## Tuning the density of ScInN2 (C2/m) by biaxial strain in the (001) plane

We determine the biaxial strain in the (001) plane for which the density of ScInN2 (C2/m) equals 6.59 g/cm³ within 0.01 g/cm³, and we do so by running LDA calculations in VASP. We can only run the calculations at 0, +0.75, +1.5 and +2.25 %.

At 0 %, our first run yields 6.72 g/cm³.

The current value is too high, and stretching a crystal usually lowers its density. The next setting is therefore +0.75 %. It returns 6.65 g/cm³.

A linear estimate from the last two points puts the target at about +1.39 %. The closest setting available is +1.5 %, and it yields 6.58 g/cm³.

The result falls within the tolerance, so no further run is needed.